Which of 11 crystals of space group I-42m has a band gap of 1.76 eV, within 0.10 eV? We calculate the band gap for one candidate at a time, with PBE in Quantum ESPRESSO. The table shows the volume per atom for each candidate. These values come from earlier calculations.

```json
[
  {"candidate": "Zr2HfTiO8", "volume per atom (Å³)": 11.26},
  {"candidate": "Na3NbO8", "volume per atom (Å³)": 13.11},
  {"candidate": "Zr3HfO8", "volume per atom (Å³)": 11.49},
  {"candidate": "GaInTl2Se4", "volume per atom (Å³)": 28.70},
  {"candidate": "GeSn3O8", "volume per atom (Å³)": 11.26},
  {"candidate": "K3NbO8", "volume per atom (Å³)": 15.89},
  {"candidate": "Cs3NbO8", "volume per atom (Å³)": 20.02},
  {"candidate": "Cu2HgSiTe4", "volume per atom (Å³)": 28.95},
  {"candidate": "TlAg2AsO4", "volume per atom (Å³)": 16.69},
  {"candidate": "ZrHf2TiO8", "volume per atom (Å³)": 11.17},
  {"candidate": "Rb3NbO8", "volume per atom (Å³)": 17.75}
]
```

Earlier results for crystals of space group I-42m show a pattern. Those with a larger volume per atom mostly have a smaller band gap. We use this to choose the next candidate.

The search begins with Zr3HfO8, which gives 4.17 eV. The result is too high. A crystal with a larger volume per atom should help. We choose Cs3NbO8, at 20.02 Å³, and get 2.87 eV. The straight line through the last two results reaches the target at a volume per atom of about 27.30 Å³, and GaInTl2Se4 (28.70 Å³) is closest among those left. It gives 0.68 eV. After three runs, the search stops. The results and the search rule point to a volume per atom between 20.02 Å³ and 28.70 Å³. None of the remaining candidates lies there. The nearest value came from GaInTl2Se4: 0.68 eV.